This search goes through 8 crystals of space group P3m1 that contain phosphorus for a maximum zone-centre phonon frequency without LO shift of 653.4 cm⁻¹, within 4.0 cm⁻¹. SevenNet-l3i5 calculations in SevenNet treat one candidate at a time. Below is the volume per atom for each candidate, as found in earlier calculations.

| candidate | volume per atom (Å³) |
|---|---|
| Ga3AsP2 | 21.69 |
| Ta2NbWP4 | 15.67 |
| Al3AsP2 | 21.59 |
| Mg2PBr | 23.12 |
| AlGa4InP6 | 21.75 |
| In3AsP2 | 27.45 |
| AlB2SbP2 | 16.31 |
| Al3SbAsP | 24.63 |

Earlier results for crystals of space group P3m1 that contain phosphorus suggest that a larger volume per atom usually comes with a lower maximum zone-centre phonon frequency without LO shift. The search uses this.

1. The search starts with Ga3AsP2, which gives 340.5 cm⁻¹.
2. The last result is too low. A smaller volume per atom points to AlB2SbP2 (16.31 Å³), which gives 652.8 cm⁻¹.

This crystal meets the target of 653.4 cm⁻¹, and the search ends after two runs.